On the choice of share of Ga replaced by In for a given volume per atom of AlGa3O6 (Cm)

The question addressed is which share of Ga replaced by In brings the volume per atom of AlGa3O6 (Cm) to 11.59 Å³, within 0.10 Å³. Answers are obtained from MACE-MPA-0 calculations carried out in MACE 0.3.16. Calculations are available only at the following settings: 0, 33.3, 66.7 and 100 %.

The first run, at 66.7 %, gives 12.52 Å³.
This is above the target, and a single run does not show in which direction to move. A second run is therefore made at 33.3 %, giving 11.59 Å³.
The target of 11.59 Å³ is thereby met within the tolerance, and the search stops here.